Crystals that contain tin: selection by formation energy

Calculations with r2SCAN in the unnamed plane-wave code are made for one candidate after another, to find which of 10 crystals that contain tin has a formation energy of −1.491 eV/atom within 0.100 eV/atom.

Known values of the mean atomic mass for the candidates are as follows.

\begin{tabular}{lr}
\hline
candidate & mean atomic mass (u) \\
\hline
Cd2SnO4 (Pbam) & 58 \\
Ir3SnO8 (Immm) & 69 \\
Sn4Te3S5 (R3m) & 85 \\
CuAg2Sn (Pmm2) & 99 \\
Ba2TiSnO6 (Fm-3m) & 54 \\
PdSnBr6 (R-3) & 88 \\
SiGe3SnPb2C (Amm2) & 99 \\
SnPN3 (Amm2) & 38 \\
CdSnAsP (I2\_12\_12\_1) & 84 \\
TiSiGeSnO8 (P1) & 33 \\
\hline
\end{tabular}

For crystals that contain tin, previous results indicate that the formation energy is mostly higher where the mean atomic mass is higher. Candidates are chosen accordingly. The first candidate is CdSnAsP, whose formation energy comes out as −0.188 eV/atom. The result exceeds the target, so the search turns to a lower mean atomic mass. With Ba2TiSnO6, whose mean atomic mass is 54 u, the value is −2.941 eV/atom. A straight line through the last two results puts the target at a mean atomic mass of about 70 u. Of the candidates left, Ir3SnO8 comes nearest (69 u), and it gives −1.117 eV/atom. Since the result is too high, Cd2SnO4 is chosen next for its lower mean atomic mass of 58 u. The result is −1.549 eV/atom. With the target at −1.491 eV/atom, this result is close enough, and the search concludes with this crystal.